Task: tune the biaxial strain in the (0001) plane until W3MoSe8 (P-6m2) has a density of 8.780 g/cm³, within 0.010 g/cm³. All runs are PBE+D3(BJ) in VASP. The available settings are limited to -1, -0.5, 0, +0.5 and +1 %, and the answer must be sought among these.

First run at 0 %: 8.924 g/cm³. +1 % is the next setting to try, since the current value is too high and stretching a crystal usually lowers its density. It comes out at 8.782 g/cm³. Close enough to 8.780 g/cm³, so we're done.